Among 8 crystals that contain nitrogen, the aim is to find a crystal with a density of 10.962 g/cm³, within 0.400 g/cm³. Each candidate is calculated in turn, using PET-OMAD-S in UPET 0.3.1.

The table below gives the mean atomic mass of each candidate, which is available before the search begins.

```
candidate          mean atomic mass (u)
Al3B3PN5 (Amm2)                    17.9
VWN2 (P-6m2)                       65.7
ZrHf2CN2 (I4mm)                    81.4
HfVN2 (R-3m)                       64.4
AlSn2N (P6_3/mmc)                  69.6
Ta3MoN4 (P-6m2)                    86.9
NaH2N (Fddd)                        9.8
Ru2N (R-3m)                        72.0
```

Among crystals that contain nitrogen, earlier results show that those with a higher mean atomic mass mostly have a higher density. This guides the choice of the next candidate.

The first candidate is ZrHf2CN2, whose density comes out as 11.454 g/cm³. This is too high, so the next candidate should have a lower mean atomic mass. The choice is Ru2N, whose mean atomic mass is 72.0 u, and it gives 11.081 g/cm³. With this value the crystal meets the requirement, and no further candidates need to be calculated.